**Finding the biaxial strain in the (0001) plane that gives TiSiC2 (P3m1) a chosen maximum zone-centre phonon frequency without LO shift**

For TiSiC2 (P3m1), we search for the biaxial strain in the (0001) plane that brings the maximum zone-centre phonon frequency without LO shift to 736.88 cm⁻¹, accepting any result within 2.00 cm⁻¹. All runs use PBE in SIESTA. Runs are available at -2, -1, 0, +1 and +2 % and at no other settings.

The first run, at -1 %, gives 726.57 cm⁻¹.

That is below the target. To learn which way to go we need a second point, and at -2 % the result is 736.36 cm⁻¹. This is within the tolerance, so the search is complete.